### Screening crystals that contain oxygen by their effective electron mass

Suppose we want a crystal with an effective electron mass of 0.18 mₑ, give or take 0.01 mₑ, among 12 crystals that contain oxygen. We calculate the effective electron mass of the candidates one by one with PBE+D3(BJ), using CP2K.

For each candidate, the minimum direct gap is known from previous calculations. These values are collected here.

<table>
<tr><th>candidate</th><th>minimum direct gap (eV)</th></tr>
<tr><td>KLi7O4 (P-43m)</td><td>4.26</td></tr>
<tr><td>MgZnSn2O6 (R3)</td><td>1.81</td></tr>
<tr><td>NaLaSO (P4/nmm)</td><td>3.20</td></tr>
<tr><td>ZnPbO2 (P4/nmm)</td><td>0.98</td></tr>
<tr><td>Li2MgGeO4 (C2/m)</td><td>3.27</td></tr>
<tr><td>Sr2SO (R-3m)</td><td>2.82</td></tr>
<tr><td>AlGaIn2O6 (Cm)</td><td>1.68</td></tr>
<tr><td>AgBiH4O4 (P2/m)</td><td>0.85</td></tr>
<tr><td>SiSn3O8 (Cmmm)</td><td>0.74</td></tr>
<tr><td>LuAl2GaO6 (R3)</td><td>4.20</td></tr>
<tr><td>Cd2SeSO8 (Amm2)</td><td>2.22</td></tr>
<tr><td>AlPO4 (P3_221)</td><td>5.88</td></tr>
</table>

A useful guide here comes from earlier results for crystals that contain oxygen. In these, a larger minimum direct gap is mostly found together with a larger effective electron mass, and we chose candidates accordingly.

We start with AlPO4. Its effective electron mass is 0.52 mₑ.

That is too high. The next candidate should have a smaller minimum direct gap, so we choose MgZnSn2O6, with 1.81 eV, and obtain 0.22 mₑ.

Drawing a straight line through the last two results, we expect the target near a minimum direct gap of 1.27 eV. The closest remaining candidate is ZnPbO2 (0.98 eV), which yields 0.22 mₑ.

The result is above the target. Following the rule of thumb, we turn to a smaller minimum direct gap and try SiSn3O8 (0.74 eV), which gives 0.18 mₑ.

With this result the crystal meets the requirement, and the search stops.